# Target band gap among crystals that contain zinc

A band gap of 0.46 eV, within 0.08 eV, is looked for among 13 crystals that contain zinc. Candidates are calculated singly with r2SCAN in GPAW.

From earlier calculations, the following values of formation energy are available for the candidates:

| candidate | formation energy (eV/atom) |
|---|---|
| Zn2SeS (Pm) | -0.9191 |
| ZnAl2GeO6 (P-6m2) | -2.1432 |
| Zn2PBr (R-3m) | -0.3892 |
| ZnSe (NiAs type) | -0.5132 |
| CsZnCl3 (cubic perovskite) | -1.7274 |
| ZnTe (P6_422) | -0.4099 |
| Mg2ZnCdHg2Te6 (Pmn2_1) | -0.5991 |
| ZnPtSn2 (P-3m1) | -0.3252 |
| ZnAg2SnS4 (Ama2) | -0.4844 |
| ZnP3 (R-3m) | 0.0364 |
| K4ZnBi2 (C222_1) | -0.4909 |
| Zn2CdSeS2 (P3m1) | -0.8510 |
| ZnIn2Se4 (spinel) | -0.7157 |

For crystals that contain zinc, earlier results indicate that the band gap is mostly smaller when the formation energy is higher. This trend was applied when selecting candidates.

For ZnIn2Se4, the first candidate, a band gap of 0.77 eV is calculated. The result is above the target. ZnAg2SnS4, whose formation energy is higher (-0.4844 eV/atom), is calculated next, and 0.44 eV is obtained. The target of 0.46 eV is met within the tolerance, so this crystal is the one that was looked for.